**A target shear modulus among crystals that contain carbon**

This search runs through 8 crystals that contain carbon one by one. It stops at a shear modulus of 35.0 GPa, within 7.0 GPa. All calculations use PW91 in SIESTA 5.4.2.

Known values of the formation energy, from earlier calculations, are as follows:

```
candidate        formation energy (eV/atom)
TiWCN (R3m)                         -0.8420
TaVC2 (P4/mmm)                      -0.5875
Si2SnC3 (P3m1)                       0.2698
TaNbC2 (P4/mmm)                     -0.6855
Ge2SnC (P-6m2)                       0.5185
Ge2PbC (P-6m2)                       0.6836
Ge5C3 (P-43m)                        0.6527
Si2PbC3 (P3m1)                       0.5809
```

Among crystals that contain carbon, a higher formation energy mostly goes with a lower shear modulus. Earlier results show this. The choice of candidate follows it.

The first candidate is TiWCN. Its shear modulus comes out at 167.1 GPa. Too high. Si2SnC3, with a higher formation energy of 0.2698 eV/atom, comes next. It yields 133.1 GPa. That is too high. The next candidate has a higher formation energy: Ge2PbC, at 0.6836 eV/atom. It gives 37.5 GPa. This is the crystal sought. The search ends.